**Sheets that contain tellurium: selection by electron affinity**

Candidates: 8 sheets that contain tellurium. Target electron affinity 4.403 eV ± 0.010 eV. One calculation per candidate, TPSS, VASP.

Earlier calculations give the following mean nearest-neighbour distance for the candidates.

```
candidate    mean nearest-neighbour distance (Å)
BiSb3Te4S2                                2.9395
CrGeTe3                                   2.6086
Sb2Te3                                    3.0445
MnBi2Te4                                  2.9954
BiSb3Te4SeS                               2.9549
PbBi2Te4                                  3.1487
BiSb3Te4Se2                               2.9889
Sn3Te2S4                                  2.6536
```

The choice of candidates relies on earlier results for sheets that contain tellurium, in which a larger mean nearest-neighbour distance has mostly come with a smaller electron affinity.

Run 1, MnBi2Te4: electron affinity 3.990 eV. Below target, so smaller mean nearest-neighbour distance next: CrGeTe3, mean nearest-neighbour distance 2.6086 Å, gives 4.564 eV. Estimate by straight line: mean nearest-neighbour distance ≈ 2.7171 Å. Next Sn3Te2S4 (2.6536 Å): 5.150 eV. Against the heuristic: Sn3Te2S4 is further from the target. Mean nearest-neighbour distance is not all that counts. Continuing. Since the value exceeded the target, the next candidate was chosen with a larger mean nearest-neighbour distance. The calculation for BiSb3Te4Se2 (2.9889 Å) yielded 4.402 eV. That meets the target of 4.403 eV, so this crystal is the one looked for. Stopped after four runs.